Looking for the pressure that gives NbS (NiAs type) the wanted lattice parameter a

Task: tune the pressure until NbS (NiAs type) has a lattice parameter a of 3.238 Å, within 0.002 Å. All runs are PBEsol in ABINIT 10.8.3. The available settings are limited to 0, 2.5, 5 and 7.5 GPa, and the answer must be sought among these.

We started at 0 GPa and got 3.254 Å. 2.5 GPa is the next setting to try, since the current value is too high and pressure usually shortens the lattice parameters. It comes out at 3.238 Å. That is within the tolerance, so the search stops here after two runs.